### Lattice parameter a of Mo (bcc) tuned by share of Mo replaced by Nb

Calculations with PBEsol in GPAW 26.7.0 were used to find the share of Mo replaced by Nb that brought the lattice parameter a of Mo (bcc) to 3.1965 Å, within 0.0070 Å. Settings available for the runs: 0, 25, 50, 75 and 100 %. Nothing in between could be run.

The series began at 75 %, with a result of 3.2252 Å.
Since the value was too high and one run gave no direction, the next run was placed at 50 %. Result: 3.1924 Å.
This result was close enough to the target of 3.1965 Å, within the tolerance, and the search was finished.
Interpolated between runs: exactly 3.1965 Å at about 53.1 %.